To find the biaxial strain in the plane normal to [001] at which RuO2 (rutile) has a pressure of 13.6 GPa within 1.0 GPa, runs at several settings are calculated with PBE in the unnamed code. Calculations are available only at -4.28, -0.71, +0.87 and +2.37 %.

At -0.71 %, the first calculation gives 1.9 GPa. So far the value is too low. It is known that stretching a crystal lowers the pressure in it, and this points to -4.28 % as the next setting. The calculation there gives 13.7 GPa. That is close enough to the target of 13.6 GPa, and the search stops here.